You want to know what pressure brings the band gap of Cu2HgSiSe4 (I-4) to 0.298 eV, give or take 0.010 eV. I find out with PBE+D3 in SIESTA. The available runs cover 0, 1, 2 and 4 GPa, with nothing in between.

At 0 GPa, the first run comes out at 0.191 eV. A value below the target came from the very first run, which used an extreme setting. Only the settings on the opposite side are left, and 2 GPa is tried next, giving 0.293 eV. That is within the tolerance, and the search stops here.